Minimum direct gap across crystals of space group P3m1

Using B3LYP in the unnamed code, candidates from 12 crystals of space group P3m1 are calculated one after the other until one has a minimum direct gap within 0.090 eV of 3.722 eV. The geometries used here come from an earlier relaxation with PBEsol.

Already available for every candidate is the mean atomic mass, listed here.

```
candidate   mean atomic mass (u)
ScAl2InN4                     34
YScGaN3                       41
Zn3CdS4                       55
MgZnO2                        30
YScInN3                       48
YScAlN3                       34
GaInSbAs                      95
MgZn3S4                       44
ZnCdO2                        52
Zn2Cd2SeS3                    66
Zn3PbS4                       66
ZnGeO2                        43
```

Earlier results for crystals of space group P3m1 show that those with a higher mean atomic mass mostly have a smaller minimum direct gap. This guides the choice among the candidates.

A first calculation on ScAl2InN4 returns 3.174 eV.

The result lies below the target, so the search moves to a lower mean atomic mass. MgZnO2, at 30 u, gives 3.751 eV.

That matches the target within tolerance, and the search ends with this crystal.